Among 9 crystals of space group I-42d, one with a density of 4.671 g/cm³, within 0.060 g/cm³, is sought. Calculations use PBE in the unnamed code, one candidate per run.

Known mean atomic mass for all candidates is listed below.

\begin{tabular}{lr}
\hline
candidate & mean atomic mass (u) \\
\hline
GaCuSe2 & 72.80 \\
InCuSe2 & 84.08 \\
KInSe2 & 77.97 \\
BeSnP2 & 47.42 \\
ZnSiP2 & 38.85 \\
MgCdTe2 & 97.98 \\
CdSnAs2 & 95.24 \\
AlAgTe2 & 97.51 \\
ZnSiAs2 & 60.83 \\
\hline
\end{tabular}

The choice is guided by earlier results for crystals of space group I-42d: where the mean atomic mass is higher, the density is mostly higher as well. The search starts with GaCuSe2: density is 5.338 g/cm³. BeSnP2 follows, chosen for its lower mean atomic mass of 47.42 u. Result: 3.913 g/cm³. From a straight line through the last two points, the target lies at a mean atomic mass of roughly 60.92 u. ZnSiAs2, with 60.83 u, comes closest and gives 4.552 g/cm³. The search rule, applied to the data collected, narrows the required mean atomic mass to between 60.83 u and 72.80 u. None of the candidates still untested lies inside these limits. ZnSiAs2 came closest, with 4.552 g/cm³. The search is therefore stopped without a crystal that meets the target of 4.671 g/cm³.